## A search among crystals with the Heusler structure for a given net spin moment per atom

The aim is to identify, among 11 crystals with the Heusler structure, one with a net spin moment per atom of 1.02 μB within 0.03 μB. The candidates are calculated one after the other with WC in FLEUR. The geometries had been obtained in advance by relaxation with PBEsol. The density of states near the Fermi level of each candidate is known from earlier calculations and is listed in the table below.

```
candidate	DOS within 0.2 eV of the Fermi level (states/eV per atom)
AlFe2Mo	0.9
MnAlNi2	0.7
Co2WSi	1.4
AlFe2W	0.8
LaCeMg2	2.4
CrFe2Si	1.4
MnGaCo2	0.5
VFe2Si	0.9
NiRh2Sn	1.3
TaMn2Al	0.8
MnCo2Ge	0.3
```

In earlier results for crystals with the Heusler structure, the net spin moment per atom mostly falls as the density of states near the Fermi level rises, a higher density of states near the Fermi level going with a smaller net spin moment per atom. This trend guides the selection. The first candidate is Co2WSi, for which a net spin moment per atom of 0.23 μB is obtained. This result is too low, so a crystal with a lower density of states near the Fermi level is taken next: MnCo2Ge, with a density of states near the Fermi level of 0.3 states/eV per atom. It gives 1.25 μB. If the last two results are joined by a straight line, the target corresponds to a density of states near the Fermi level of about 0.5 states/eV per atom. Among the remaining crystals, MnGaCo2, at 0.5 states/eV per atom, lies nearest. It yields 1.02 μB. With this, the crystal that was sought has been found.